Among 13 crystals that contain gallium, a crystal with a longitudinal speed of sound of 4.79 km/s, within 0.20 km/s, was sought. Candidates were calculated one after another using MACE-MPA-0 in MACE 0.3.16.

Values of mean atomic mass, available in advance for all candidates, are listed here.

```
candidate   structure  mean atomic mass (u)
GaInP2            R3m                    62
AlGaIn2Se6         Cm                    80
GaInSb2        P4/mmm                   107
La2GaNi8Cu      P-6m2                    73
AlGaInSb3      Pmn2_1                    96
GaInTe2        P4/mmm                   110
TaGaN2           P3m1                    70
Y3Sc2GaN6        C2/m                    43
Sc2Ga2SiO8       C2/m                    30
Al2Ga4AsP5         P1                    47
AlGa3InAs5         C2                    73
Ga3InSb4         Pmm2                   101
GaInAs2        P4/mmm                    84
```

Candidates were picked using a trend seen in earlier results for crystals that contain gallium, where those with a higher mean atomic mass mostly showed a lower longitudinal speed of sound.

Starting with AlGaIn2Se6, the result was 3.63 km/s. Since the last result fell short of the target, GaInP2 was tried next, as its mean atomic mass of 62 u was lower. It gave 5.19 km/s. A straight line through the last two results put the target at a mean atomic mass of about 67 u. Of the remaining candidates, TaGaN2 came nearest, with 70 u, and it gave 5.08 km/s. To bring the value down toward the target, La2GaNi8Cu was taken next for its higher mean atomic mass of 73 u. The result was 4.91 km/s. This crystal was within the tolerance of the target, and the search ended after four runs.